We want to find the pressure at which Cu3Ag3SnSb (Pmm2) has a mean nearest-neighbour distance of 2.6850 Å, give or take 0.0030 Å. To find it, we run PBEsol in VASP. The set of possible runs is limited to 0, 4, 8 and 16 GPa.

We start at 0 GPa and get 2.7520 Å. The current value is too high. It is known that pressure usually brings the atoms closer together. Following that, the next setting is 8 GPa, with a result of 2.7206 Å.

Using a straight line through the two latest runs, we'd expect the target at about 17.1 GPa. We run the nearest setting, 16 GPa, and get 2.6863 Å. Since this is within the tolerance of the target value, there is no need for another run.